Which of 13 crystals of three elements has a mean nearest-neighbour distance of 2.9198 Å, within 0.0400 Å? The mean nearest-neighbour distance was calculated with PBEsol in VASP 6.6.1, one candidate at a time.

We already know the mean atomic mass for all candidates, as shown below.

```
candidate,structure,mean atomic mass (u)
GaIn4Sb5,Imm2,114
ZnPb6Se7,R-3m,133
CoAgAu2,C2/m,140
ScCuTe2,I-42d,91
AgAuBi8,C222,198
TaCuO3,R-3c,58
Hf3C2N,P-3m1,96
LuInO3,R-3,68
YSc3P4,R-3m,43
Sc2SN,P4/mmm,34
SiPbC2,R3m,65
MnGaRh2,Heusler,83
Cs3CdCl5,I4/mcm,76
```

Among crystals of three elements, a higher mean atomic mass has mostly gone with a larger mean nearest-neighbour distance in earlier results, and the search uses this. The first candidate is TaCuO3, whose mean nearest-neighbour distance comes out at 1.9781 Å. Since the value is too low, the next candidate should have a higher mean atomic mass. That is AgAuBi8, at 198 u, and it yields 2.9431 Å. So this is the crystal we were after, and no further candidates need checking.